**Matching a wanted ionisation energy among films that contain oxygen**

To find an ionisation energy of 6.079 eV, within 0.100 eV, among 9 films that contain oxygen, we calculate the ionisation energy of single candidates in turn, with r2SCAN+D4 in VASP 6.6.1. The atomic positions and cell shapes come from an earlier relaxation with PBEsol. For each candidate, the table lists the band gap from earlier calculations.

```json
[
  {"candidate": "LiGaO2(11-20)", "crystal structure": "R-3m", "film": "8.7 Å", "band gap (eV)": 3.2},
  {"candidate": "CdBiBrO2(010)", "crystal structure": "P2_1/m", "film": "8.4 Å", "band gap (eV)": 3.3},
  {"candidate": "In2O3(0001)", "crystal structure": "R-3c", "film": "9.7 Å", "band gap (eV)": 2.0},
  {"candidate": "Bi2SeO2(101)", "crystal structure": "I4/mmm", "film": "7.4 Å", "band gap (eV)": 2.1},
  {"candidate": "Mg2ZnO3(10-10)", "crystal structure": "P-3m1", "film": "10.4 Å", "band gap (eV)": 0.4},
  {"candidate": "SiO2(001)", "crystal structure": "P4_32_12", "film": "8.8 Å", "band gap (eV)": 4.3},
  {"candidate": "TeO2(101)", "crystal structure": "P4_32_12", "film": "8.1 Å", "band gap (eV)": 2.7},
  {"candidate": "BeO(11-20)", "crystal structure": "wurtzite", "film": "10.8 Å", "band gap (eV)": 6.9},
  {"candidate": "Al2O3(0001)", "crystal structure": "R-3c", "film": "6.5 Å", "band gap (eV)": 6.0}
]
```

To choose the next candidate, we use a trend seen in earlier results for films that contain oxygen: where the band gap is larger, the ionisation energy is mostly higher as well.

The search opens with Mg2ZnO3(10-10). Its ionisation energy is 4.025 eV.

Since we are below the target, we choose a crystal with a larger band gap. CdBiBrO2(010), at 3.3 eV, gives 6.555 eV.

The last two results, joined by a straight line, reach the target at a band gap of roughly 2.8 eV. TeO2(101), with 2.7 eV, is the nearest candidate left, and its result is 6.276 eV.

A linear estimate from the last two results points to a band gap of about 2.3 eV. Of those left, Bi2SeO2(101) is nearest at 2.1 eV. It gives 4.899 eV.

With four runs completed, the search has found nothing, and it is worth seeing why it stops. The rule guiding the search, applied to the results so far, calls for a band gap between 2.1 eV and 2.7 eV when aiming at 6.079 eV. No untried candidate falls between those values. The closest we came was 6.276 eV, for TeO2(101).